## Finding a target volume per atom among crystals of space group Imm2

The task is to find, among 10 crystals of space group Imm2, one with a volume per atom of 33.17 Å³, to within 0.60 Å³. Each candidate is calculated separately with r2SCAN in VASP. For all candidates the mean atomic mass is known beforehand. The table below gives it.

```json
[
  {"candidate": "ScAl2GaO6", "mean atomic mass (u)": 26.46},
  {"candidate": "In3As2N", "mean atomic mass (u)": 84.72},
  {"candidate": "HfTaSiO6", "mean atomic mass (u)": 53.72},
  {"candidate": "TaVN2", "mean atomic mass (u)": 64.98},
  {"candidate": "TaV3B4", "mean atomic mass (u)": 47.13},
  {"candidate": "SrCaNb2O6", "mean atomic mass (u)": 40.95},
  {"candidate": "GaIn2Sb3", "mean atomic mass (u)": 110.77},
  {"candidate": "Mg2ZnIn", "mean atomic mass (u)": 57.20},
  {"candidate": "Ge9Pb", "mean atomic mass (u)": 86.09},
  {"candidate": "B3As2P", "mean atomic mass (u)": 35.54}
]
```

Within crystals of space group Imm2, the volume per atom has mostly been larger where the mean atomic mass is higher, according to earlier results. This rule, limited to crystals of space group Imm2, steers the choice of candidates.

1. The first candidate is Mg2ZnIn, with a volume per atom of 20.78 Å³.
2. Because this is too low, we try Ge9Pb, which has a higher mean atomic mass (86.09 u), and obtain 24.41 Å³.
3. The value is too low. A higher mean atomic mass should help, so GaIn2Sb3 (110.77 u) is next. Its result is 33.01 Å³.

That is within the tolerance of the target, and this crystal is the one we wanted.